The search concerns which of 10 crystals of space group Fm-3m has a band gap of 4.926 eV to within 0.200 eV. Candidates are evaluated one by one using HSE06@PBE in GPAW. The crystal structures had been relaxed beforehand with PBE.

The following table gives the mean atomic mass of each candidate, which is known in advance.

| candidate | mean atomic mass (u) |
|---|---|
| Rb2SnBr6 | 85.5 |
| Tl2SiF6 | 61.2 |
| Sr2NbInO6 | 47.9 |
| Ba2BiSbO6 | 70.1 |
| Ba2YNbO6 | 55.2 |
| Cs2LiInF6 | 50.2 |
| RbKMg2F6 | 28.7 |
| Cs2KInF6 | 53.4 |
| Cs2NaInF6 | 51.8 |
| Cs2PdCl6 | 65.0 |

The choice of candidates is guided by earlier results for crystals of space group Fm-3m, in which those with a higher mean atomic mass mostly show a smaller band gap.

A value of 2.317 eV is obtained for Rb2SnBr6, the first candidate. As the result is too low, Ba2BiSbO6 is calculated next, its mean atomic mass of 70.1 u being lower. It yields 2.619 eV. Since this result is too low, a crystal with a lower mean atomic mass is selected next: Ba2YNbO6, with 55.2 u, which gives 4.829 eV. The target of 4.926 eV is thus met by this crystal, and no further candidates were examined.